Setting the band gap of Ga2AsP (P-4m2) by shear strain between [110] and [001]

For Ga2AsP (P-4m2), we look for the shear strain between [110] and [001] that brings the band gap to 2.199 eV, to within 0.004 eV, using PBE0@PBE calculations in GPAW. Before these calculations, the crystal structures were relaxed with PBE. For this, the options are 0, +0.75, +1.5 and +2.25 %, with nothing outside that list.

We start at 0 %, which gives 2.287 eV. Run one used an extreme setting, and its value was too high. That leaves settings on one side only, and +1.5 % comes next, giving 2.237 eV. Drawing a straight line through the last two results puts the target near +2.64 %. We run the nearest available setting, +2.25 %, and get 2.201 eV. Close enough to 2.199 eV, so no further runs are needed.